Finding the pressure that gives SrTiO3 (cubic perovskite) a chosen density

For SrTiO3 (cubic perovskite), we look for the pressure at which the density equals 5.230 g/cm³ within 0.006 g/cm³. Each run uses r2SCAN in the unnamed code. We can run the calculation only at 0, 1.5, 3 and 4.5 GPa.

We begin at 0 GPa and obtain 5.109 g/cm³. The value so far is too low. Since pressure raises the density, the next run moves to 3 GPa, which gives 5.188 g/cm³. A linear estimate from the last two runs places the target near 4.6 GPa. We run at 4.5 GPa, the closest available setting, and obtain 5.226 g/cm³. The result is close enough to the target of 5.230 g/cm³, so no further run is needed.